It was to be determined at which biaxial strain in the (100) plane the mean nearest-neighbour distance of WMoO5 (Amm2) comes to 1.909 Å within 0.001 Å. Calculations were performed with VASP at the PBE level. Only the settings -1.5, -1, -0.5 and 0 % can be used for the runs.

A first calculation was made at -1 %, yielding 1.900 Å. A value that is too low has been obtained up to this point. Since stretching a crystal usually moves its atoms apart, the setting -0.5 % is selected next, and the result is 1.906 Å. The last step went in the right direction but not far enough. The next run was therefore made further on, at 0 %, and gave 1.911 Å. No setting is found that meets the tolerance. The results for the neighbouring settings -0.5 % and 0 % enclose the target of 1.909 Å without reaching it closely enough. The best result, 1.911 Å, is recorded for 0 %. Linear interpolation gives about -0.20 % as the point where the target would be met.

A record of the runs, in the order in which they were made, is given below.

| strain (%) | mean nearest-neighbour distance (Å) |
|---|---|
| -1 | 1.900 |
| -0.5 | 1.906 |
| 0 | 1.911 |